Among 12 crystals that contain sulfur, we look for a band gap of 2.08 eV, within 0.06 eV, by computing one candidate at a time with PBE0@PBE in GPAW. The crystal structures come from a prior relaxation with r2SCAN+D3(BJ). The candidates and their known mean atomic mass are as follows.

```
candidate    structure  mean atomic mass (u)
HgS             P3_221                116.33
Al8Te2Se3S3         Cm                 50.26
Ga4Te3S             Cm                 86.72
CdSnS2             R3m                 73.81
Zr2PtSnS8         C2/m                 62.73
Sb2Te2S             Cm                106.16
Pt2SnSe3S3        P3m1                 93.55
As2SeS2         I4_1md                 58.59
SnS2         CdI2 type                 60.94
W4SeS7              Cm                 86.56
AsS             P2_1/c                 53.49
SnSeS           P6_3mc                 76.58
```

The choice of candidates follows a trend seen in earlier results for crystals that contain sulfur. In these, a higher mean atomic mass usually comes with a smaller band gap.

Our first calculation, for As2SeS2, gives 3.10 eV.

The value exceeds the target. We therefore choose Pt2SnSe3S3, whose mean atomic mass is higher at 93.55 u, and obtain 1.59 eV.

From a straight line through the two most recent results, the target corresponds to a mean atomic mass of about 82.21 u. The closest remaining crystal is W4SeS7 (86.56 u), with a result of 2.11 eV.

This crystal fulfils the criterion, which concludes the search.